Identifying a crystal with a required maximum zone-centre phonon frequency without LO shift among crystals that contain lithium

Which of 14 crystals that contain lithium has a maximum zone-centre phonon frequency without LO shift of 867 cm⁻¹ within 20 cm⁻¹? To answer this, candidates were calculated one after another using SevenNet-0 as implemented in SevenNet 0.13.0.

The mean nearest-neighbour distance of each candidate, as known from earlier calculations, is listed in the table below.

| candidate | mean nearest-neighbour distance (Å) |
|---|---|
| Li2TaNbO6 (P4/mmm) | 2.140 |
| LiLaSn2O6 (I-42m) | 2.151 |
| LiSc4Pb (P-6m2) | 2.990 |
| Li3BrO (Pm-3m) | 2.164 |
| Ba2LiSbO4 (P4/mmm) | 2.233 |
| LiGaS2 (R3m) | 2.274 |
| LiGeBO4 (I-4) | 1.604 |
| Li2Se3C (C2/m) | 2.127 |
| Li16Sb2N8O (R-3) | 2.031 |
| LiGaSn2O6 (R3) | 2.026 |
| LiIn2Ru (Heusler) | 2.832 |
| LiMg2Co3O8 (R3m) | 1.918 |
| LiIn3Fe6Sb3 (P-6m2) | 2.700 |
| LiScBi2O7 (C2) | 2.048 |

For crystals that contain lithium, earlier calculations indicate that the maximum zone-centre phonon frequency without LO shift is mostly lower where the mean nearest-neighbour distance is larger. This relation informed the order in which candidates were examined. For LiScBi2O7, taken first, the result is 604 cm⁻¹. The value lies below the target. The next candidate, LiGeBO4, has a smaller mean nearest-neighbour distance of 1.604 Å and yields 863 cm⁻¹. This is the crystal sought, identified after two runs.